I tried to determine the strain along [010] under uniaxial stress at which Zn4TeSe2S (Cm) reaches a uniaxial stress of 2.641 GPa, allowing a deviation of 0.300 GPa. All runs were done with Stillinger-Weber in LAMMPS. I could only run the calculations at -2.4, -1.2, +1.2 and +2.4 %.

For a starting point I chose +1.2 %. This gave 1.266 GPa.

Because more stretching needs more tensile stress, and my value was too low, I tried +2.4 % next and obtained 2.464 GPa. That is close enough to the target of 2.641 GPa, and the search ended after two runs.